### A crystal of specified maximum zone-centre phonon frequency without LO shift from crystals that contain sulfur

MACE-MPA-0+D3(BJ) calculations in MACE, one candidate at a time, seek a maximum zone-centre phonon frequency without LO shift of 233 cm⁻¹ (within 8 cm⁻¹) among 13 crystals that contain sulfur.

Already known for all candidates is the mean atomic mass:

```
candidate,structure,mean atomic mass (u)
Hf5SeS9,P3m1,84.0
Ga4CdSb4S,R3m,91.0
InS,P6_3/mmc,73.4
Al8Se7S,Cm,50.0
SrCa2S3,P-3m1,44.0
LiZr2BiS6,Pmm2,59.1
NaNbS3,R3c,42.4
MgZnCdS3,P3m1,49.7
Tl8TeSe4S3,P3m1,135.9
Al4Se3S,P3m1,47.1
WMoSe2S2,Pm,83.6
Sb4Te3S3,Cm,96.6
Sc2GaInS6,P-3m1,46.7
```

Among crystals that contain sulfur, those with a higher mean atomic mass have mostly had a lower maximum zone-centre phonon frequency without LO shift in earlier results, and the choice of candidates follows this.

For Al4Se3S, the first candidate, the maximum zone-centre phonon frequency without LO shift is 434 cm⁻¹. Since the value is too high, the search moves to a higher mean atomic mass: Tl8TeSe4S3 (135.9 u), giving 229 cm⁻¹. The result is within the tolerance, and this crystal is the one sought.